Biaxial strain in the (001) plane as a control on the in-plane stress of MoB (Cmcm)

Using PBEsol in the unnamed plane-wave code, we look for the biaxial strain in the (001) plane that brings the in-plane stress of MoB (Cmcm) to 4.5 GPa, within 1.0 GPa. The answer has to come from a fixed set of settings, because runs are possible only at -1.6, -0.8, +0.8 and +1.6 %.

Our first setting is -1.6 %. It gives -10.6 GPa.

So far the result is too low. We know that more stretching needs more tensile stress. This points us to +0.8 %, and the run there gives 4.8 GPa.

This is within the tolerance, so the search stops here.

Interpolating between the runs, we would reach exactly 4.5 GPa at about +0.753 %.